## Tuning the volume per atom of Ga2CdTe4 (I-4) through the strain along [001] under uniaxial stress

The question was which strain along [001] under uniaxial stress brings the volume per atom of Ga2CdTe4 (I-4) to 34.00 Å³, give or take 0.01 Å³. I answered it with PBE runs in SIESTA 5.4.2. The calculations can only be done at -1.5, -0.75, 0, +0.75 and +1.5 %, so those are the values to pick from.

First I tried 0 %. The result was 33.92 Å³. So far the value is too low. Since stretching a crystal usually gives it more volume, the next setting should be +0.75 %. It gives 33.95 Å³. A linear estimate from the last two runs puts the target near +2.00 %. I used +1.5 %, the closest setting available. The result was 34.00 Å³. This lies within the tolerance of the target. The search took three runs.